### Screening crystals that contain oxygen by mean nearest-neighbour distance

We calculate the mean nearest-neighbour distance of 14 crystals that contain oxygen one by one with SevenNet-0 in SevenNet 0.13.0 until one reaches 2.10 Å within 0.02 Å.

We start from the known mean atomic mass of the candidates, listed below.

```
candidate   structure  mean atomic mass (u)
Zr2HfSiO8        C222                    43
ZnSiO3           Imm2                    28
LuScO3           Pnma                    54
HfSi2O6          C222                    37
HfTi3O8            P2                    38
Zr2TiSn3O9       Amm2                    49
Y2Si3P4O3     P-42_1m                    36
Ca8BiSb3O2       Amm2                    66
RbCdCO3F        P-6m2                    40
Al2CoO4        spinel                    25
MgBeO2           P3m1                    16
Sr3HfSn2O9       Cmmm                    55
SrCaRuSnO6       P4mm                    44
Na2CuSi2O6     P2_1/c                    24
```

The choice follows a trend from earlier results for crystals that contain oxygen: where the mean atomic mass is higher, the mean nearest-neighbour distance is mostly larger as well. The first candidate is Na2CuSi2O6, and its mean nearest-neighbour distance comes out as 1.78 Å. Since the result is too low, the next candidate has a higher mean atomic mass. We choose RbCdCO3F (40 u) and obtain 1.81 Å. This is too low, so we turn to a crystal with a higher mean atomic mass: Sr3HfSn2O9, with 55 u, which gives 2.22 Å. A straight line through the last two results crosses the target at a mean atomic mass near 51 u. We therefore calculate Zr2TiSn3O9, whose mean atomic mass of 49 u is closest, and get 2.02 Å. A straight line through the last two results puts the target at a mean atomic mass of about 51 u. Of the remaining candidates, LuScO3 comes closest, with 54 u, and gives 2.12 Å. This crystal is the one the search looks for, so it ends here.